In this part we want to find which of 13 crystals that contain molybdenum has a mean nearest-neighbour distance of 2.3600 Å, within 0.0100 Å. The mean nearest-neighbour distance is calculated for one candidate at a time with GFN1-xTB in tblite.

We already have the mean atomic mass for all candidates. It is given in the following table.

```
candidate	structure	mean atomic mass (u)
WMoSe2S2	R3m	84
NbWMo2Se8	Imm2	92
TaMo3Se2S6	Pm	68
W3MoS8	Pmm2	75
TaMo3Se3S5	Pm	72
TiMoS4	Pm	45
WMo3Se8	P-6m2	92
W2Mo2TeSe7	P3m1	103
Ti4MoN5	R-3m	36
ZrMoS5	I4mm	50
TiNbMo2S8	P3m1	49
Ti2MoSnS8	C2/m	47
NbMo3S8	Imm2	53
```

Among crystals that contain molybdenum, earlier results show that a larger mean nearest-neighbour distance is mostly found where the mean atomic mass is higher. This guided our choice.

First we calculated TiNbMo2S8: 2.4272 Å.

Since this is too high, the next candidate should have a lower mean atomic mass. We chose Ti4MoN5 (36 u) and got 2.0682 Å.

Drawing a straight line through the two latest results, we expect the target near a mean atomic mass of 47 u. The closest remaining candidate is Ti2MoSnS8 at 47 u, which gives 2.3594 Å.

The result for Ti2MoSnS8, 2.3594 Å, is within the tolerance, so Ti2MoSnS8 is our answer. The search took three runs.